### Target band gap of BeSe (zinc blende): search over pressure

Calculations with PBEsol in Elk were used to determine the pressure at which the band gap of BeSe (zinc blende) reaches 2.18 eV, within 0.01 eV. No settings other than 0, 4, 8 and 12 GPa were considered in the calculations.

The search is started at 0 GPa, where 2.47 eV is obtained. The extreme setting used first gave too high a value. Consequently, only the settings on one side were left to be tried, and the run with 8 GPa followed, yielding 2.27 eV. A straight line through the last two runs reaches the target at about 11.6 GPa. The nearest available setting is 12 GPa, which gives 2.18 eV. The deviation from the target is within the tolerance. The search was therefore closed.

For reference, all runs are collected below in the order in which they were performed.

```
pressure (GPa)  band gap (eV)
0                        2.47
8                        2.27
12                       2.18
```